# Locating the strain along [100] under uniaxial stress at which Cu2SiS3 (Cmc2_1) attains a prescribed transverse strain

We ask what strain along [100] under uniaxial stress brings the transverse strain of Cu2SiS3 (Cmc2_1) to 0.59 %, allowing a deviation of 0.06 %. The answer is sought through calculations with r2SCAN in the unnamed code. The calculations, however, can be carried out only at the settings -2, -1, +1 and +2 %, and the answer must therefore be sought among these values.

At +2 %, the starting point, the result is -0.55 %. It is known that a crystal that is stretched in one direction usually shrinks across it. With the current value too low, this fixes the side on which the search must continue, and the run with +1 % returned -0.28 %. Drawing a straight line through the last two points, one expects the target near -2.2 %. The run at -2 %, the nearest setting to this, yields 0.57 %. The result falls within the tolerance of the target, and the search is complete after three runs.

For reference, the table below lists every run discussed so far, arranged in the sequence in which each was made.

```
strain (%)  transverse strain (%)
2                           -0.55
1                           -0.28
-2                           0.57
```